Here the task is to find, among 10 crystals that contain hafnium, a crystal with a formation energy of −1.657 eV/atom, within 0.100 eV/atom. The formation energy is calculated in MACE with MACE-MPA-0, candidate by candidate. For each candidate the mean nearest-neighbour distance is already known from earlier work of this kind and appears in the table that follows.

```
candidate            mean nearest-neighbour distance (Å)
Hf4Zn3SnO12 (Im-3)                                2.1141
HfIn2CdO6 (P-6m2)                                 2.0892
ZrHf6TaN8 (Fmm2)                                  2.2474
Hf2WMoSi8 (C222)                                  2.5932
BaY2HfO6 (R32)                                    2.1352
Hf4CN3 (Cmmm)                                     2.2629
Hf3C2N (I4/mmm)                                   2.2809
Hf4Ni4Si3Ge (P-43m)                               2.4977
Zr4Hf3In (Pmm2)                                   3.1254
HfTiAlCuO6 (R3)                                   1.9390
```

Among crystals that contain hafnium, a larger mean nearest-neighbour distance has mostly gone together with a higher formation energy in earlier results, and the choice of candidates follows this trend. The calculation for the first candidate, Hf2WMoSi8, yields −0.363 eV/atom. Since the value is too high, Hf4Zn3SnO12 is chosen next for its smaller mean nearest-neighbour distance of 2.1141 Å. It yields −2.726 eV/atom. A straight line through the last two results suggests a mean nearest-neighbour distance near 2.3308 Å. Hf3C2N, at 2.2809 Å, is the nearest remaining candidate and yields −1.348 eV/atom. A linear estimate from the last two results places the target near a mean nearest-neighbour distance of 2.2435 Å. The closest remaining candidate is ZrHf6TaN8, at 2.2474 Å, which yields −1.683 eV/atom. It is thus the crystal that was looked for.